## Which biaxial strain in the (0001) plane gives BP (wurtzite) the wanted volume per atom

The question for BP (wurtzite) is which biaxial strain in the (0001) plane gives a volume per atom of 11.54 Å³ within 0.02 Å³. Runs with PET-OMat-S in UPET settle it. Runs are possible only at -1, -0.5, 0, +0.5 and +1 %, so the answer is limited to these settings.

The first run, at 0 %, gives 11.77 Å³. The value so far is too high. Since stretching a crystal usually gives it more volume, the next run moves to -1 %. It gives 11.55 Å³. With this, the target is met and the search is complete.